Search among 10 crystals of space group Pm for a maximum zone-centre phonon frequency without LO shift of 746 cm⁻¹, within 20 cm⁻¹. Each maximum zone-centre phonon frequency without LO shift is calculated separately, with PET-OMAD-S in UPET. Each candidate has a known mean nearest-neighbour distance from earlier work. The values are these:

| candidate | mean nearest-neighbour distance (Å) |
|---|---|
| WSnO5 | 1.897 |
| ZrHf3Si4 | 2.574 |
| Si9GeC2 | 2.087 |
| Ga2InBAs4 | 2.293 |
| Ta2Nb2Si3Ge | 2.622 |
| Cd3Pd3P2 | 2.490 |
| Hg2Pb6Se5S3 | 2.726 |
| Ta3VO10 | 1.854 |
| ZnIn2SnN4 | 2.070 |
| AlGa2InSb4 | 2.669 |

Earlier results for crystals of space group Pm show a trend. Those with a larger mean nearest-neighbour distance mostly have a lower maximum zone-centre phonon frequency without LO shift. This guides the choice.

For Hg2Pb6Se5S3, the first candidate, the calculation gives 293 cm⁻¹.

Since the result is too low, the next candidate has a smaller mean nearest-neighbour distance. This is Si9GeC2, with 2.087 Å. Its result: 736 cm⁻¹.

The result is within the tolerance. The search ends with this crystal.